How the maximum zone-centre phonon frequency without LO shift of Cu2O (Pn-3m) responds to strain along [111] under uniaxial stress

The aim is to find the strain along [111] under uniaxial stress at which the maximum zone-centre phonon frequency without LO shift of Cu2O (Pn-3m) reaches 701.64 cm⁻¹, within 0.50 cm⁻¹. Calculations with rigid-ion Morse in LAMMPS answer this. Runs were possible only at the settings -1.5, 0, +1.5 and +3 %.

Run one is at 0 %, with a result of 706.00 cm⁻¹. The result is above the target. With only one point, the direction is unknown. A run at -1.5 % gives 712.64 cm⁻¹. A straight line through the last two runs reaches the target at about +1.0 %. The nearest available setting is +1.5 %. It gives 704.05 cm⁻¹. A linear estimate from the last two points puts the target near +2.3 %. We run at +3 %, the closest setting available. The result is 701.97 cm⁻¹. This value meets the target of 701.64 cm⁻¹ within the tolerance. The search is complete.